### Looking for a target minimum direct gap among crystals that contain oxygen

Goal: among 9 crystals that contain oxygen, find one whose minimum direct gap is 5.609 eV, allowing 0.200 eV either way. We run PBE0@PBE in GPAW 26.7.0 for one candidate at a time. We relaxed the structures with PBEsol first and then ran the calculations on them.

Known mean atomic mass of the candidates:

```
candidate  structure  mean atomic mass (u)
LiTaO3          R-3c                    47
La2WO6          Ccce                    62
WMoO6         P2_1/c                    47
NaClO4      P4_2/nmc                    20
CsClO4      P4_2/nmc                    39
SrZrO3          Cmcm                    45
SiCO4         C222_1                    17
Li8SiO6       P6_3cm                    12
NaBiO3           R-3                    56
```

To choose among the candidates, we lean on earlier results for crystals that contain oxygen. In those, a higher mean atomic mass mostly came with a smaller minimum direct gap.

1. Our first calculation is for NaClO4. The result is 7.880 eV.
2. That is too high. The next candidate, CsClO4, has a higher mean atomic mass (39 u) and gives 8.466 eV.
3. The result for CsClO4 went the wrong way, so the mean atomic mass alone does not decide it. We continue with the search. To bring the value down, we choose a crystal with a higher mean atomic mass, namely La2WO6 (62 u). The result is 5.613 eV.

The result falls inside the tolerance, so this crystal is the one we were after.